# Progress on adjusting strain along [100] under uniaxial stress to bring the density of MgZnCu (Imma) to a target value

At which strain along [100] under uniaxial stress does MgZnCu (Imma) reach a density of 5.672 g/cm³, within 0.006 g/cm³? We settle this with PBE+D3(BJ) calculations done in CP2K. The available settings are 0, +1.2, +2.4 and +3.6 %, and any answer must come from this list.

At 0 %, the starting point, the result is 5.751 g/cm³. Our current value was too high. Physics helps here: stretching a crystal usually lowers its density. That fixes the side of the next setting, +1.2 %, and the run there gave 5.707 g/cm³. Taking a straight line through the last two runs, we expect the target near +2.2 %. The run at +2.4 %, the nearest setting available, gives 5.668 g/cm³. That meets the target of 5.672 g/cm³ within the tolerance, which ends the search after three runs.

The following table gives every run from this report, listed in the order in which it was done.

| strain (%) | density (g/cm³) |
|---|---|
| 0 | 5.751 |
| 1.2 | 5.707 |
| 2.4 | 5.668 |